## Screening crystals of space group Pmm2 for a specified mean nearest-neighbour distance

Sought: one of 8 crystals of space group Pmm2 with a mean nearest-neighbour distance of 2.14 Å, within 0.02 Å. Candidates are calculated one at a time with PBE in VASP 6.6.1. The following table gives the known mean atomic mass of each candidate.

| candidate | mean atomic mass (u) |
|---|---|
| TiNi3Ru3W | 89 |
| Ni3Cu3Sn2 | 76 |
| Ga2In2Sb3As | 101 |
| Al3BSb2As2 | 61 |
| NiCu2Ru | 72 |
| In2Ag4SnSb | 113 |
| Zn5CdO6 | 45 |
| Al2In2Sb3N | 83 |

For crystals of space group Pmm2, earlier results link a higher mean atomic mass to a larger mean nearest-neighbour distance in most cases. The choice follows this rule.

The first candidate is TiNi3Ru3W, with a mean nearest-neighbour distance of 2.62 Å.

Too high. Next is a crystal with a lower mean atomic mass: Zn5CdO6, at 45 u. It gives 2.02 Å.

Drawing a straight line through the two most recent results points to a mean atomic mass of roughly 54 u. Among the candidates left, Al3BSb2As2 lies closest, at 61 u, and its calculation returned 2.46 Å.

After three runs, no crystal was found. The results so far and the guiding rule place the mean atomic mass of the wanted crystal between 45 u and 61 u. None of the remaining candidates lies in this interval. The nearest value was that of Zn5CdO6, 2.02 Å.